Looking for a crystal with a chosen formation energy among crystals that contain barium

In this part I wanted to find out which of 9 crystals that contain barium has a formation energy of −0.86 eV/atom, within 0.09 eV/atom. I calculated the formation energy for one candidate at a time with PBEsol in VASP. Before calculating anything, I listed the known mean atomic mass of every candidate.

| candidate | structure | mean atomic mass (u) |
|---|---|---|
| BaSrCrO3 | Imm2 | 54.2 |
| Ba2CaNb4PbO12 | I4/mmm | 54.3 |
| BaNaVF6 | P312 | 36.1 |
| Ba2CdTe3 | Pnma | 128.3 |
| BaSrBi | Imm2 | 144.6 |
| Ba3SrSn4O8 | P1 | 68.9 |
| BaZrHfPbO6 | I-4 | 71.0 |
| Ba6BiAsN2 | Fm-3m | 113.6 |
| BaHg2As2 | I4/mmm | 137.7 |

For crystals that contain barium, earlier results suggest that the formation energy is mostly higher when the mean atomic mass is higher. I used this rule to pick candidates. I started with Ba2CdTe3, which gave −1.33 eV/atom. This was too low, so I chose a crystal with a higher mean atomic mass next: BaSrBi, whose mean atomic mass is 144.6 u. It gave −0.80 eV/atom. This crystal matches the target of −0.86 eV/atom within the tolerance, which ended my search.